# Setting the density of Ca2ScVO6 (I4/m) through the choice of biaxial strain in the (001) plane

We seek the biaxial strain in the (001) plane at which the density of Ca2ScVO6 (I4/m) reaches 3.76 g/cm³ within 0.01 g/cm³, using calculations with PBE in Quantum ESPRESSO 7.5. Computations were restricted to -2, -1, 0, +1 and +2 %.

The first run, at 0 %, gives 3.86 g/cm³. The value so far is too high. Since stretching a crystal usually lowers its density, the next setting is +2 %, which gives 3.76 g/cm³. At +2 %, the result of 3.76 g/cm³ meets the target. The search took two runs.